Which of 12 crystals that contain aluminium has an effective electron mass of 0.29 mₑ, within 0.01 mₑ? I calculate the effective electron mass candidate by candidate with r2SCAN in the unnamed code. The table below lists the band gap of each candidate, taken from earlier calculations.

```
candidate    structure  band gap (eV)
Cs2AlCuBr6       Fm-3m            0.5
AlGa2In3N6          Cm            1.1
Al2GeSe          I-42d            1.5
ScAlGa4N6           Cm            2.8
AlGa2In3As6         P1            0.7
Al2GaIn3N6        P31m            1.2
Al3CuP2Se2       P-4m2            1.2
Ba2AlGa3O8          P3            3.9
AlGaIn4P6         P3m1            1.1
Al3Si5N9O         Pbcm            1.9
Mg2AlAgSe4       I-42m            2.4
Mg3Al2N4          C2/c            3.5
```

Guide for the search: among crystals that contain aluminium, earlier results show that a larger band gap mostly comes with a larger effective electron mass.

The first candidate is AlGa2In3As6, which gives 0.04 mₑ.

Too low. The next candidate has a larger band gap: ScAlGa4N6 (2.8 eV). The result is 0.23 mₑ.

The linear estimate points to a band gap of about 3.5 eV. I take Mg3Al2N4, whose band gap of 3.5 eV is nearest among the remaining ones, and get 0.29 mₑ.

This is the crystal sought. The search is complete.